We searched 11 crystals that contain titanium for one with a mean nearest-neighbour distance of 2.0726 Å (within 0.0300 Å). Candidates were calculated one after another with LDA in Quantum ESPRESSO 7.5. We used the known mean atomic mass of the candidates, listed here.

```
candidate    structure  mean atomic mass (u)
BaTiS3            Amm2                 56.28
La2ScTiO6       P4/mmm                 46.66
ZrTi            P4/mmm                 69.55
Ti2Nb2VN5          R3m                 40.25
ZrTiSe4          P-4m2                 75.83
ZrTiNi2Si4          Pm                 46.10
TiTaAl2           Pmmm                 70.70
TiIr3       Cu3Au type                156.13
Ti2Ag           I4/mmm                 67.87
TiMoN2            Pmm2                 42.96
Hf3TiMo2N6       P-62m                 71.61
```

Among crystals that contain titanium, a higher mean atomic mass had mostly gone with a larger mean nearest-neighbour distance in earlier results, and we chose candidates accordingly. We started with TiTaAl2, which gave 2.7641 Å. Too high. The next candidate, TiMoN2, had a lower mean atomic mass of 42.96 u and came out at 2.1157 Å. From a linear estimate through the last two results, the target lay near a mean atomic mass of 41.12 u. Of the candidates left, Ti2Nb2VN5 came closest with 40.25 u. It gave 2.0896 Å. That matched the target of 2.0726 Å, and no further crystals were checked.